For Cs2MnS2 (Ibam), the strain along [001] under uniaxial stress is sought at which the mean nearest-neighbour distance equals 2.834 Å within 0.002 Å. All runs use PET-OMat-S+D3(BJ) in UPET 0.3.1. The data cover the settings -2, -1, 0, +1 and +2 % and no others.

At 0 %, the starting point, the result is 2.864 Å. At this point the value is too high. From physics, stretching a crystal usually moves its atoms apart, so -1 % comes next, with a result of 2.849 Å.

On a straight line through the previous two results the target falls at about -2.0 %. Running at -2 %, the nearest setting, gives 2.835 Å. That result meets the target of 2.834 Å within the tolerance, so no further runs are needed.

Listed in order of execution, the runs are as follows.

| strain (%) | mean nearest-neighbour distance (Å) |
|---|---|
| 0 | 2.864 |
| -1 | 2.849 |
| -2 | 2.835 |